**Matching a target mean nearest-neighbour distance within crystals that contain oxygen**

Question: which of 12 crystals that contain oxygen reaches a mean nearest-neighbour distance of 2.13 Å, within 0.03 Å? I compute candidates one by one using SevenNet-l3i5+D3(BJ) in SevenNet.

The table shows the mean atomic mass, which is known for all candidates.

```
candidate,structure,mean atomic mass (u)
HgSb2O6,P-31m,60.01
MgZn2O3,Cm,33.84
BaTiO3,C222_1,46.64
KPH2SO3,Cm,19.02
ScInCdO4,R3m,48.03
Sr2ZrSnO6,P4mm,48.12
LiHO,P4/nmm,7.98
MgGeO3,P4mm,28.99
AlCuO2,P6_3/mmc,30.63
Mg3ZnO4,Pm-3m,25.29
TiO2,I4_1/amd,26.62
Ca8BiAs3O2,Amm2,56.17
```

Within crystals that contain oxygen, earlier results link a higher mean atomic mass to a larger mean nearest-neighbour distance in most cases. I let this steer the search. The search begins with BaTiO3, with a mean nearest-neighbour distance of 2.09 Å. That is too low, so I turn to a crystal with a higher mean atomic mass: ScInCdO4, at 48.03 u. It gives 2.12 Å. This is the crystal I was looking for, so the search ends here.